## Selecting from crystals that contain nitrogen by band gap

To find a band gap of 4.245 eV within 0.200 eV among 10 crystals that contain nitrogen, candidates are calculated one at a time with LDA in PySCF. All crystal structures were relaxed beforehand with rev-vdW-DF2. The mean atomic mass of each candidate is already known:

```json
[
  {"candidate": "Al3B3SbN5", "structure": "P3m1", "mean atomic mass (u)": 25.43},
  {"candidate": "Al2B2PN3", "structure": "P-6m2", "mean atomic mass (u)": 18.57},
  {"candidate": "GaN", "structure": "P6_3/mmc", "mean atomic mass (u)": 41.87},
  {"candidate": "Al2PN", "structure": "P-6m2", "mean atomic mass (u)": 24.74},
  {"candidate": "Al3B5N8", "structure": "Pmm2", "mean atomic mass (u)": 15.44},
  {"candidate": "BN", "structure": "zinc blende", "mean atomic mass (u)": 12.41},
  {"candidate": "Ga2PN", "structure": "P-6m2", "mean atomic mass (u)": 46.11},
  {"candidate": "AlN", "structure": "P6_3/mmc", "mean atomic mass (u)": 20.49},
  {"candidate": "BSbN2", "structure": "Pmmn", "mean atomic mass (u)": 40.15},
  {"candidate": "BN", "structure": "P-6m2", "mean atomic mass (u)": 12.41}
]
```

For crystals that contain nitrogen, earlier results indicate that the band gap is mostly smaller where the mean atomic mass is higher. This guides the choice.

First, Ga2PN is calculated, giving 0.000 eV. Too low. The next candidate has a lower mean atomic mass: Al3B5N8, at 15.44 u, gives 2.730 eV. A lower mean atomic mass should raise the result, so BN (zinc blende) (12.41 u) is calculated next, giving 4.432 eV. This result is within tolerance of the target, so this is the crystal sought.